# Tuning the density of NaNbN2 (R-3m) by biaxial strain in the (0001) plane

The question addressed is which biaxial strain in the (0001) plane gives NaNbN2 (R-3m) a density of 4.84 g/cm³ to within 0.01 g/cm³. The answer comes from a series of SCAN calculations in VASP. No runs can be made between the listed settings, which are 0, +1, +2 and +3 %.

The search begins at 0 %, where the calculation gives 4.99 g/cm³. The latest result is too high. The next setting is taken from the side indicated by the fact that stretching a crystal usually lowers its density, so the search proceeds to +1 %, where the value is 4.92 g/cm³.

A linear estimate based on the last two runs gives about +2.1 %, and the run at the nearest available setting, +2 %, results in 4.84 g/cm³. The value is close enough to the target, and the workflow ends the search at this point.